# Screening films that contain rhodium for a target maximum atomic spin moment

Search among 13 films that contain rhodium for a maximum atomic spin moment of 2.093 μB (tolerance 0.100 μB). Each candidate run separately, PBE in VASP 6.6.1. Density of states near the Fermi level for each candidate, from earlier calculations:

\begin{tabular}{lrrr}
\hline
candidate & crystal structure & film & DOS within 0.2 eV of the Fermi level (states/eV per atom) \\
\hline
Pd3Pt5Rh2(101) & – & 11 Å, Rh at the surface & 1.929 \\
FeRh(110) & CsCl type & 17.0 Å & 0.951 \\
Co4NiRh2(100) & Imm2 & 3.9 Å & 1.494 \\
CuPdRh(0001) & – & 14 Å, Cu at the surface & 1.527 \\
Co4Rh(10-10) & – & 11 Å, Rh at the surface & 1.030 \\
CoRhAs(010) & Pnma & 3.8 Å & 1.254 \\
Co2Rh3Ir(100) & – & 13 Å, Co at the surface & 1.378 \\
CoRh(11-20) & WC type & 8.0 Å & 1.399 \\
FeRh2(001) & – & 12 Å, Fe at the surface & 1.553 \\
FeRh2Sb(100) & I4/mmm & 8.1 Å & 0.828 \\
NiRhIr(0001) & – & 13 Å, Rh at the surface & 1.452 \\
NiRh2(001) & – & 12 Å, Ni at the surface & 1.661 \\
Ni2Rh3(100) & C2/m & 7.5 Å & 1.829 \\
\hline
\end{tabular}

Guide for the search: in earlier results for films that contain rhodium, maximum atomic spin moment mostly falls as density of states near the Fermi level rises, a higher density of states near the Fermi level going with a smaller maximum atomic spin moment.

Ni2Rh3(100) first. Result 0.765 μB.

To bring the result up, CoRh(11-20) is calculated next, with a lower density of states near the Fermi level of 1.399 states/eV per atom. It gives 2.066 μB.

Accepted as the crystal looked for. Total: two runs.